### Target maximum zone-centre phonon frequency without LO shift within crystals that contain aluminium

Among 16 crystals that contain aluminium, one with a maximum zone-centre phonon frequency without LO shift of 670 cm⁻¹, within 20 cm⁻¹, is sought. Each candidate gets its own PET-MAD-S 1.6 calculation in UPET.

From earlier calculations, bulk modulus for each candidate is as follows.

```
candidate   structure  bulk modulus (GPa)
Al2CuPt          P3m1               123.7
Al4Ga4SbP7         Pm                74.8
AlW2N        P6_3/mmc               258.8
AlB3P2N2         Amm2               164.0
InAlSb2           R3m                46.2
AlGaCu           Fmmm               105.7
V6AlSiC4        P-6m2               195.9
Al3AsP2          P3m1                75.4
Al5GaAs3P3         Cm                72.6
YAlGa2N4           Pm               166.1
Y2Al3As2         C2/m                76.4
AlGa4BN6         P3m1               206.8
AlWCN            P3m1               230.0
Al3In3Sb5P       P3m1                49.8
AlGa4Bi5          I-4                41.5
YAl4N5           R-3m               222.2
```

Among crystals that contain aluminium, a higher bulk modulus has mostly gone with a higher maximum zone-centre phonon frequency without LO shift in earlier results, so that guides which candidate to try.

Starting with Y2Al3As2: 283 cm⁻¹. That is below the target, so the next candidate should have a higher bulk modulus: V6AlSiC4, whose bulk modulus is 195.9 GPa. It gives 683 cm⁻¹. Close enough to 670 cm⁻¹, so this crystal is the one looked for.